## Search among crystals that contain magnesium for a crystal with the wanted band gap

The question is which of 12 crystals that contain magnesium has a band gap of 2.379 eV, to within 0.200 eV. The band gap is calculated for one candidate at a time with LAK in VASP. The crystal structures had been relaxed beforehand with r2SCAN.

The mean atomic mass of every candidate is already known and is listed below.

| candidate | structure | mean atomic mass (u) |
|---|---|---|
| Mg3Ti2O7 | Cmc2_1 | 23.39 |
| CaMgHN | C2 | 19.85 |
| Mg4SnSe3S2 | R-3m | 51.70 |
| Mg2HfGeSe6 | R3 | 77.36 |
| Sr2MgGe2O7 | P-42_1m | 38.07 |
| Mg2SiGeO6 | R3 | 24.53 |
| BaMgTe2O7 | Ama2 | 48.08 |
| MgCd2S3 | P6_3mc | 57.55 |
| Y2MgO4 | I4/mmm | 38.02 |
| Mg2Co3Cu3C2 | P-4m2 | 44.01 |
| Mg3Zn5O8 | Pm | 32.99 |
| LuYMg6 | P4/mmm | 51.21 |

For crystals that contain magnesium, earlier data show a smaller band gap mostly accompanying a higher mean atomic mass. That trend informs which candidate comes next. A first run on Mg3Ti2O7 returns a band gap of 3.464 eV. As the result is above the target, the next candidate should have a higher mean atomic mass. Mg3Zn5O8, at 32.99 u, comes out at 2.299 eV. That is the one. Two runs in all.